The question is which of 10 crystals that contain scandium has an effective electron mass of 0.85 mₑ, within 0.05 mₑ. The effective electron mass is calculated for one candidate at a time with r2SCAN in Quantum ESPRESSO. The underlying structures are those obtained from an earlier relaxation with PBE. The following table gives, for each candidate, the band gap taken from earlier calculations.

```
candidate         band gap (eV)
LaScO3 (P-3m1)            3.540
YScB2O6 (R-3)             5.184
LaYSc2O6 (P-3m1)          3.751
LaScB2O6 (R-3)            5.285
ScAl2BN4 (P3m1)           2.745
ScCuS2 (P3m1)             1.202
CuScO2 (P3m1)             1.669
ScAl2BP4 (P3m1)           0.993
Sc2CS (P3m1)              1.542
LaScO3 (P3m1)             3.998
```

Earlier results show a trend for crystals that contain scandium: those with a larger band gap mostly have a larger effective electron mass. Candidates are chosen with this in mind. The first calculation concerns ScAl2BP4. Its effective electron mass comes out at 0.22 mₑ. This is below the target, so a crystal with a larger band gap is taken next. The choice is ScAl2BN4, whose band gap is 2.745 eV, and it gives 0.83 mₑ. With this result inside the tolerance, the search identifies this crystal as the one sought.